Calculations with optB88-vdW in SIESTA are used to find a suitable biaxial strain in the (0001) plane for MgI2 (CdI2 type). The target is an in-plane stress of -0.9 GPa. The tolerance is 0.1 GPa. The available settings are limited to -1.6, -0.8, +0.8 and +1.6 %.

The first run is at -0.8 %. It gives -0.5 GPa. The current value is too high. It is known that more stretching needs more tensile stress. The search therefore moves to -1.6 %, which gives -1.0 GPa. This meets the tolerance. The workflow ends the search. From the runs, the setting for exactly -0.9 GPa is estimated at about -1.440 % by interpolation.